### Finding a crystal with the wanted bulk modulus among crystals of space group Amm2

To find which of 11 crystals of space group Amm2 had a bulk modulus of 74.76 GPa (tolerance 3.00 GPa), I calculated the bulk modulus candidate by candidate using VASP with r2SCAN. The table below lists the mean nearest-neighbour distance of each candidate, taken from earlier calculations.

| candidate | mean nearest-neighbour distance (Å) |
|---|---|
| AlB3N4 | 1.60 |
| AlB3As4 | 2.13 |
| Si5Ge2Sn | 2.40 |
| AlGa3SbP3 | 2.40 |
| SiGe7 | 2.43 |
| Si3Ge5 | 2.40 |
| AlB3P4 | 2.03 |
| B4BiP3 | 2.00 |
| Mg4AsBrCl4 | 2.50 |
| AlB3Sb4 | 2.34 |
| AlIn3O4 | 2.01 |

Among crystals of space group Amm2, earlier results showed mean nearest-neighbour distance and bulk modulus mostly moving in opposite directions: a larger mean nearest-neighbour distance usually meant a lower bulk modulus. This guided the choice. The first candidate was B4BiP3, and its bulk modulus came out as 138.54 GPa. The result was above the target, so the next candidate needed a larger mean nearest-neighbour distance. I chose AlB3Sb4 (2.34 Å), which gave 82.96 GPa. Since the value was too high, I went for AlGa3SbP3, with a larger mean nearest-neighbour distance of 2.40 Å. It came out at 75.11 GPa. Since that was close enough to 74.76 GPa, this crystal was the one sought.